## Setting the density of Ba2ZrTiO6 (P4/mmm) through the biaxial strain in the (100) plane

At what biaxial strain in the (100) plane does Ba2ZrTiO6 (P4/mmm) reach a density of 6.12 g/cm³, to within 0.01 g/cm³? I run PET-OMat-S calculations in UPET 0.3.1 to answer that. The available runs cover -2.4, -1.6, -0.8 and 0 %, with nothing in between.

At -2.4 %, the first run comes out at 6.19 g/cm³. At this point the result is too high, and stretching a crystal usually lowers its density. That points to -0.8 %, and the run there gives 6.05 g/cm³. A straight line through the last two results points to about -1.60 %. I run -1.6 %, the closest setting available, and it gives 6.12 g/cm³. That result is close enough to 6.12 g/cm³, and the search ends after three runs.